This search asks at which strain along a shortest lattice vector under uniaxial stress the film height of ZrHfTeO3 (single layer) reaches 5.65 Å, within 0.01 Å. PBEsol calculations in VASP 6.6.1 answer it. For this question, the data set offers runs at -1, 0, +1 and +2 % and nowhere else.

A first run at 0 % returns 5.71 Å. Too high, but one run leaves the direction unknown. We therefore run at +1 %, which yields 5.68 Å. From a linear estimate through the last two points, the target lies near +2.0 %. We take +2 %, the nearest setting, and get 5.65 Å. The target, 5.65 Å, is reached within the tolerance, and the search stops.